**Solution: a crystal among crystals that contain nitrogen with a set minimum direct gap**

Problem: find a crystal among 9 crystals that contain nitrogen with a minimum direct gap of 5.1 eV, within 0.2 eV. Method: calculate the minimum direct gap with r2SCAN in VASP 6.6.1, candidate by candidate. The structures used here come from an earlier relaxation with r2SCAN+rVV10.

Below, each candidate is listed with its mean atomic mass, which is known beforehand.

| candidate | mean atomic mass (u) |
|---|---|
| B4PN3 (Amm2) | 14.5 |
| Ga2PN (Amm2) | 46.1 |
| GaIn2N3 (Cmcm) | 56.9 |
| BN (P-6m2) | 12.4 |
| InBN2 (Pmm2) | 38.4 |
| InB2N3 (Fmm2) | 29.7 |
| BN (R3m) | 12.4 |
| ScBN2 (Pmm2) | 20.9 |
| GaBN2 (Aem2) | 27.1 |

Earlier results for crystals that contain nitrogen show that those with a higher mean atomic mass mostly have a smaller minimum direct gap. This guides the choice.

The first candidate is InB2N3, with a minimum direct gap of 3.5 eV. To bring the value up, we pick a crystal whose mean atomic mass is lower: B4PN3, at 14.5 u. The result is 1.2 eV. For B4PN3, the value went the wrong way, contrary to the rule of thumb. The mean atomic mass clearly does not decide everything, and we go on. Since the value is too low, we choose BN (P-6m2), whose mean atomic mass is lower, at 12.4 u. Its result is 5.1 eV. The search is therefore complete after three runs, and this crystal is the answer.